### Exercise: setting the density of ScTaO4 (Cmc2_1) by changing the biaxial strain in the (100) plane

We want to know at which biaxial strain in the (100) plane the density of ScTaO4 (Cmc2_1) comes to 6.18 g/cm³, allowing 0.01 g/cm³ either way. SevenNet-l3i5 calculations in SevenNet will tell us. Keep in mind that runs exist for -0.8, 0, +0.8 and +1.6 % only.

Starting at 0 %, we obtain 6.13 g/cm³. At this point the result is too low, and stretching a crystal usually lowers its density. The search therefore continues with −0.8 %, which yields 6.19 g/cm³. This lies within the tolerance of the target, so no further runs are needed. For exactly 6.18 g/cm³, interpolating between the runs gives a setting of about −0.667 %.